The aim is to identify, among 11 crystals that contain arsenic, one with a band gap of 8.479 eV within 0.060 eV. The candidates are calculated one after the other with PBE0@PBE in GPAW. Relaxation of the crystal structures had been carried out with PBEsol before the present calculations were made. The mean atomic mass of each candidate is already known and is listed in the table below.

<table>
<tr><th>candidate</th><th>mean atomic mass (u)</th></tr>
<tr><td>Al4SbAs3 (Amm2)</td><td>57</td></tr>
<tr><td>KLaAsCl (R3m)</td><td>72</td></tr>
<tr><td>Al4Ga4AsP7 (P3m1)</td><td>42</td></tr>
<tr><td>AlIn2As2P (Cm)</td><td>73</td></tr>
<tr><td>Al2AsN (Cm)</td><td>36</td></tr>
<tr><td>OsAs2 (Pnnm)</td><td>113</td></tr>
<tr><td>AlInAs2 (R3m)</td><td>73</td></tr>
<tr><td>NaAsF6 (Fm-3m)</td><td>26</td></tr>
<tr><td>Na2MgZnAs2 (P-4m2)</td><td>48</td></tr>
<tr><td>Al6Sb3AsP2 (Cm)</td><td>55</td></tr>
<tr><td>Al3AsP2 (Imm2)</td><td>36</td></tr>
</table>

The choice is guided by a trend seen in earlier results for crystals that contain arsenic: among them, a higher mean atomic mass mostly goes with a smaller band gap. A value of 1.759 eV results for Al6Sb3AsP2, the first candidate. The value is too low. The next candidate is therefore NaAsF6, whose mean atomic mass is lower, at 26 u, and for which 8.498 eV is obtained. This crystal meets the target of 8.479 eV within the tolerance and is thus the one that was sought. The search required two runs.